**Locating a crystal of a given Young's modulus among crystals of space group Cmcm that contain oxygen**

Using SevenNet-l3i5 in SevenNet, we calculate the Young's modulus of 11 crystals of space group Cmcm that contain oxygen one by one until one reaches 60.47 GPa within 4.00 GPa.

Previous calculations supply the volume per atom for each candidate, listed here.

| candidate | volume per atom (Å³) |
|---|---|
| LiTaO3 | 14.65 |
| CaIrS2O | 16.91 |
| SrZnTeO | 22.46 |
| CaHf2O5 | 14.72 |
| YBiSeO2 | 18.77 |
| MgHf2O5 | 13.47 |
| MgMoO4 | 13.89 |
| ZnGe2O5 | 11.19 |
| Hf2ZnO5 | 13.65 |
| MgZr2O5 | 13.96 |
| ZnSi2O5 | 9.89 |

The choice follows a trend in earlier results for crystals of space group Cmcm that contain oxygen: a larger volume per atom usually comes with a lower Young's modulus.

We begin with MgZr2O5, which gives 149.81 GPa.

The result exceeds the target. We therefore pick YBiSeO2, whose volume per atom is larger at 18.77 Å³, and obtain 56.54 GPa.

The search ends with YBiSeO2, at 56.54 GPa, after two runs.